Which of 10 films that contain sulfur has an ionisation energy of 4.80 eV, within 0.08 eV? We calculate the ionisation energy one candidate at a time with r2SCAN in VASP 6.6.1.

The table below lists the mean nearest-neighbour distance for each candidate, taken from earlier calculations.

| candidate | crystal structure | film | mean nearest-neighbour distance (Å) |
|---|---|---|---|
| Zn5TeSeS3(010) | Imm2 | 5.9 Å | 2.34 |
| SrS(001) | rock salt | 14.9 Å | 3.00 |
| MgCdS2(11-20) | R3m | 6.1 Å | 2.42 |
| Zn5TeS4(100) | I-4m2 | 7.8 Å | 2.32 |
| Sn2Pb3S5(010) | C2/m | 8.8 Å | 2.78 |
| Mg2SeS(100) | Pmmn | 5.6 Å | 2.56 |
| SnPb4TeS4(11-20) | R3m | 6.3 Å | 2.67 |
| Pb5Se2S3(010) | Immm | 12.2 Å | 2.77 |
| BaSnS2(010) | P2_1/c | 18.1 Å | 2.70 |
| Zn2CdS3(100) | Cmc2_1 | 11.9 Å | 2.32 |

Earlier results for films that contain sulfur show that those with a larger mean nearest-neighbour distance mostly have a lower ionisation energy. We use this to guide the choice.

The search begins with Zn5TeS4(100) and obtains 5.27 eV.

The result exceeds the target. Next comes MgCdS2(11-20), whose mean nearest-neighbour distance is larger at 2.42 Å, and it yields 6.28 eV.

The result for MgCdS2(11-20) moves away from the target, against the rule of thumb, so the mean nearest-neighbour distance is not all that counts. The search continues. Since the value is too high, we choose Sn2Pb3S5(010), with a larger mean nearest-neighbour distance of 2.78 Å, and obtain 4.20 eV.

A linear estimate from the last two results suggests a mean nearest-neighbour distance of roughly 2.68 Å. The closest remaining candidate is SnPb4TeS4(11-20) (2.67 Å), which yields 4.61 eV.

A straight line through the last two results places the target at a mean nearest-neighbour distance of about 2.62 Å. Among the remaining candidates, Mg2SeS(100) comes nearest, with 2.56 Å, and gives 4.83 eV.

This meets the target 4.80 eV, so this crystal is the one we look for. The search ends after five runs.